We used the unnamed code with r2SCAN to work out which biaxial strain in the (001) plane gave Cd6TeSe2S3 (Cm) a density of 5.18 g/cm³, allowing 0.01 g/cm³ either way. Only the settings -1, -0.5, 0, +0.5 and +1 % are admissible for the calculations.

Our first try was at −0.5 %, which came out at 5.24 g/cm³.

At this point the value was too high. We knew that stretching a crystal usually lowers its density, so we moved to +0.5 %, which gave 5.20 g/cm³.

A straight line through the last two runs reached the target at about +1.00 %. The nearest setting available was +1 %, and it gave 5.18 g/cm³.

That was within the tolerance, so we stopped there.